## Searching crystals that contain silicon for a target density

Which of 9 crystals that contain silicon has a density of 4.22 g/cm³, within 0.20 g/cm³? We compute the density one candidate at a time with PBEsol+D3 in GPAW 26.7.0. The mean atomic mass is already known for all candidates:

```
candidate           mean atomic mass (u)
SiO2 (rutile)                       20.0
Mo3Si (Pm-3n)                       79.0
Zr2AlSi (Amm2)                      59.4
Ti3Si (Fm-3m)                       42.9
Ni3Si (Cu3Au type)                  51.0
FeSi2 (P4/mmm)                      37.3
NiSi2 (fluorite)                    38.3
TaSi2 (P6_422)                      79.0
TiSi (Cmmm)                         38.0
```

Earlier results show that, for crystals that contain silicon, the density is mostly higher when the mean atomic mass is higher. This guides which candidate comes next.

Starting with Ti3Si, the density comes out as 4.93 g/cm³.

Too high. Next is FeSi2, with the lower mean atomic mass of 37.3 u, giving 5.12 g/cm³.

With FeSi2, the value went the wrong way, which shows that the mean atomic mass is not the only factor. We go on. Since the value is too high, we pick SiO2 with its lower mean atomic mass (20.0 u) and obtain 4.21 g/cm³.

That matches 4.22 g/cm³ within tolerance, and this crystal is the one looked for, found after three runs.